The target is a lattice parameter b of 6.6527 Å for LiSnNO (Pca2_1), with a tolerance of 0.0100 Å. We vary the share of Sn replaced by Ge and compute each setting with PBEsol in VASP 6.6.1. The setup permits runs at 0, 25, 50, 75 and 100 %. No intermediate or further settings enter the calculation.

We start at 25 % and obtain 6.6737 Å. We are above the target and do not yet know the direction, so we probe 0 %. The result is 6.7269 Å. The last step goes the wrong way, so we move to 50 %, on the other side. It gives 6.6237 Å. No setting meets the tolerance. The results for 25 % and 50 %, which are neighbours, bracket the target of 6.6527 Å. We report 25 %, with 6.6737 Å, as the closest, and linear interpolation places the target near 35 %.